A target effective electron mass among crystals that contain strontium

Sought: a crystal among 10 crystals that contain strontium with an effective electron mass of 0.633 mₑ, to within 0.020 mₑ. Calculations use PBEsol in VASP 6.6.1, one candidate after another.

Each candidate's band gap is known from earlier calculations and appears in the following table.

```
candidate   structure  band gap (eV)
Sr6GaAs5     P6_3/mcm          0.533
SrHfTa2O8          Cm          3.185
SrCaGaSbO6        I-4          1.905
Sr2ScTaO6       Fm-3m          3.123
Sr2GaSbO6       Fm-3m          1.025
BaSrHf2O6       I-42m          3.873
Ba2Na3SrP3       Amm2          0.956
Sr2ScBiO6         R-3          2.146
Sr3SeS2         P-3m1          2.099
Sr2ZrHfO6        P4/m          3.401
```

Within crystals that contain strontium, band gap and effective electron mass mostly rise together in earlier results, with a larger band gap giving a larger effective electron mass. This guides which candidate comes next. The search starts with SrCaGaSbO6, which gives 0.327 mₑ. Since the value is too low, Sr2ZrHfO6 follows, with its larger band gap of 3.401 eV. The result is 0.503 mₑ. The result is too low. Next is BaSrHf2O6, whose band gap is larger at 3.873 eV, and it gives 0.627 mₑ. This crystal is the one that was looked for, so the search ends here.